### Finding the biaxial strain in the (0001) plane at which Sr3Co2O6 (R-3c) has the density we want

Here is the question. At which biaxial strain in the (0001) plane does the density of Sr3Co2O6 (R-3c) reach 5.623 g/cm³, within 0.005 g/cm³? We answer it with MACE-MPA-0 calculations in MACE. Nothing between the listed points is computed. The available settings are -1.5, -1, -0.5 and 0 %.

The first run is at 0 %. It gives 5.517 g/cm³. The value came out too low. What we know is that stretching a crystal usually lowers its density. So −1 % is the sensible next step. It gives 5.580 g/cm³.

A linear estimate from the last two points puts the target near −1.68 %. We run at −1.5 %, the closest available setting. That gives 5.622 g/cm³. That result falls inside the tolerance. The search ends here, with three runs in total.